# Maximum zone-centre phonon frequency without LO shift among crystals of space group R-3m that contain platinum

This entry seeks, among 11 crystals of space group R-3m that contain platinum, one with a maximum zone-centre phonon frequency without LO shift of 236.0 cm⁻¹, within 6.0 cm⁻¹. The maximum zone-centre phonon frequency without LO shift is calculated for one candidate at a time with PET-OMAD-S in UPET.

The table lists the mean nearest-neighbour distance for each candidate, known from earlier calculations.

| candidate | mean nearest-neighbour distance (Å) |
|---|---|
| LiPt2S3 | 2.41 |
| PtRh | 2.72 |
| PtSn3S8 | 2.46 |
| Cu5Pt3 | 2.61 |
| Al4CuPt | 2.50 |
| Al2Cu5Pt | 2.47 |
| Cu2AgPt | 2.65 |
| NaPt2S3 | 2.44 |
| CoPtO2 | 1.91 |
| NaPt4Sb2 | 2.70 |
| Ag5Pt3 | 2.80 |

Earlier results for crystals of space group R-3m that contain platinum show that those with a larger mean nearest-neighbour distance mostly have a lower maximum zone-centre phonon frequency without LO shift. This guides the choice among the candidates. Starting with NaPt4Sb2 gives 202.9 cm⁻¹. With the result too low, Cu2AgPt is chosen for its smaller mean nearest-neighbour distance of 2.65 Å. It returns 234.3 cm⁻¹. This is the crystal the search was looking for, found after two runs.